The question is which of 11 crystals of three elements has a band gap of 5.3 eV, within 0.2 eV. The band gap is calculated with HSE06@PBE in GPAW, one candidate at a time. Each crystal structure was first relaxed with PBE+D3(BJ). The present values were calculated afterwards.

The following table gives each candidate with its mean atomic mass, known beforehand.

| candidate | structure | mean atomic mass (u) |
|---|---|---|
| BeIBr | Ima2 | 71.9 |
| Be2IBr3 | Cm | 64.1 |
| CdHg3Br8 | Pmm2 | 112.8 |
| Zr2Se3S | Cm | 75.2 |
| Hf2Se3S | P3m1 | 104.3 |
| BiSbS3 | R3m | 85.4 |
| AlBiO3 | P4mm | 56.8 |
| Be3CS | P3m1 | 14.2 |
| Bi4SeS5 | Pm | 107.5 |
| WMoSe4 | C2/m | 99.3 |
| LiH2N | Pccn | 5.7 |

Earlier results for crystals of three elements show a trend. Those with a higher mean atomic mass mostly have a smaller band gap. This guides the choice of candidates. The first candidate is CdHg3Br8. Its band gap comes out as 2.6 eV. The result falls short. The search moves to a lower mean atomic mass. The candidate is Be2IBr3, at 64.1 u. The result is 5.9 eV. A linear estimate from the last two results gives a mean atomic mass of about 73.0 u. The closest remaining candidate is BeIBr, with 71.9 u. Its result is 5.4 eV. Its value meets the target of 5.3 eV within the tolerance. The search stops with this crystal.